### Screening crystals that contain boron by mean nearest-neighbour distance

I look for a mean nearest-neighbour distance of 2.448 Å, within 0.020 Å, among 11 crystals that contain boron. Each candidate is calculated separately with r2SCAN in the unnamed code. I already have the mean atomic mass for each candidate. It is listed here:

```
candidate,mean atomic mass (u)
Ta2BP (R-3m),101
AlGa3B2P6 (Cm),37
Ga3B2P5 (R3m),39
AlInBSb3 (Cm),86
GaBP2 (R3m),36
Ta4BC (P4/nbm),124
YSc2BN4 (I4/mmm),31
CuBS2 (I-42d),35
ZrNbB4 (Pmmm),38
Al2RuB6 (R-3m),24
TiWBC (R3m),64
```

For crystals that contain boron, I know from earlier results that the mean nearest-neighbour distance is mostly larger when the mean atomic mass is higher. I pick candidates accordingly. Starting with Ta2BP: 2.352 Å. Below target. The next choice is Ta4BC, with a higher mean atomic mass of 124 u, giving 2.439 Å. This crystal fits, which ends the search.